The formation energy is to be -1.0156 eV/atom, within 0.0900 eV/atom, for one of 14 crystals of space group Cmm2. Candidates are calculated singly with PBEsol, using VASP 6.6.1. Each candidate's mean atomic mass is already available and is listed here.

\begin{tabular}{lr}
\hline
candidate & mean atomic mass (u) \\
\hline
TaVIr2O8 & 62.03 \\
ZnCd3Se2S2 & 78.08 \\
NbMo & 94.43 \\
TiVW2Se8 & 91.52 \\
NaYAg5Ir5 & 134.36 \\
SiGeSn2S8 & 49.55 \\
Hf2NbMoC4 & 74.23 \\
Mg3Be3Cd2S8 & 36.33 \\
TiGe2SnO8 & 36.65 \\
MnCrN2F2 & 28.82 \\
Hf2TaWO8 & 70.81 \\
Mg3ZnSe2S2 & 45.04 \\
Zr2V3W4Mo & 116.66 \\
TaNbMo2 & 116.44 \\
\hline
\end{tabular}

Among crystals of space group Cmm2, a higher mean atomic mass has mostly gone with a higher formation energy in earlier results, and we use this to choose. First, NaYAg5Ir5: 0.1843 eV/atom. Too high, so TiVW2Se8 is tried next, with its lower mean atomic mass of 91.52 u. Result: -0.4568 eV/atom. Linearly, the target corresponds to a mean atomic mass of about 54.18 u. Among the remaining crystals, SiGeSn2S8, with 49.55 u, is nearest. It gives -0.2137 eV/atom. The result for SiGeSn2S8 moved away from the target, against the rule of thumb, so the mean atomic mass is not all that counts. The search continues. Since the value exceeds the target, we choose a lower mean atomic mass: MnCrN2F2 (28.82 u), which gives -0.9703 eV/atom. This is the crystal we were looking for, so the search ends here.